Which of 10 crystals of space group C2/m has a volume per atom of 14.11 Å³, within 0.40 Å³? The volume per atom is calculated for one candidate at a time, with PBEsol in the unnamed code. The mean atomic mass is already known for every candidate:

| candidate | mean atomic mass (u) |
|---|---|
| LiFeS2 | 32 |
| HfW2SnS8 | 77 |
| Sc2InCu3O6 | 41 |
| Sc4BN5 | 26 |
| Cs2BiSbTe4 | 138 |
| Y2ScCu3O6 | 42 |
| In2Si2O7 | 36 |
| Ta8Nb2Ge5 | 133 |
| Co4Pd | 68 |
| SrTaNO2 | 63 |

Earlier results for crystals of space group C2/m show a trend. Those with a higher mean atomic mass mostly have a larger volume per atom. This guides the choice of the next candidate.

1. The search starts with Ta8Nb2Ge5, which gives 17.73 Å³.
2. Too high. So the next pick has a lower mean atomic mass. HfW2SnS8, with 77 u, gives 20.83 Å³.
3. The result for HfW2SnS8 moved away from the target, against the rule of thumb. The mean atomic mass is not all that counts. The search goes on. Being above the target, this points to a lower mean atomic mass, so we try Y2ScCu3O6 at 42 u. It yields 14.18 Å³.

With 14.18 Å³, Y2ScCu3O6 meets the target. Three runs were needed.